Target: a lattice parameter c of 19.35 Å, within 0.02 Å, for TaVSiC (R3m). Setting varied: pressure. Method: PBE in VASP. The accessible settings are limited to 0, 5, 10 and 15 GPa.

A first calculation at 0 GPa returns 19.49 Å. So far the result is too high. Because pressure usually shortens the lattice parameters, the search moves to 10 GPa. The result there is 19.23 Å. A straight line through the last two runs reaches the target at about 5.4 GPa. The nearest available setting, 5 GPa, gives 19.35 Å. The value falls within the tolerance, and no further runs are needed.